### Screening elemental crystals by their basal-plane phonon-limited resistivity at 300 K

Here is our question. Which of 12 elemental crystals has a basal-plane phonon-limited resistivity at 300 K of 9.80 μΩ cm, within 0.50 μΩ cm? We calculate the basal-plane phonon-limited resistivity at 300 K for one candidate at a time, using r2SCAN in the unnamed code.

Earlier calculations give the Drude plasma energy of each candidate. The table below lists these values.

```
candidate,structure,Drude plasma energy (eV)
Au,I4/mmm,9.14
Pd,R-3m,6.11
Os,hcp,8.62
Rh,P6_3/mmc,8.26
Ir,hcp,9.44
Si,I4_1/amd,10.62
Li,R-3m,6.77
Hf,hcp,4.29
Au,P6_3/mmc,9.00
Pd,P6_3/mmc,5.83
Cu,hcp,8.94
Cd,P6_3/mmc,8.09
```

Earlier results for elemental crystals show a trend. Those with a higher Drude plasma energy mostly have a lower basal-plane phonon-limited resistivity at 300 K. We use this to guide our choice.

The first candidate is Au (I4/mmm). Its basal-plane phonon-limited resistivity at 300 K comes out as 2.88 μΩ cm. The target is higher than this. We move to a crystal with a lower Drude plasma energy. That is Li, at 6.77 eV. The result is 9.50 μΩ cm. This is the crystal we were looking for. The search stops here.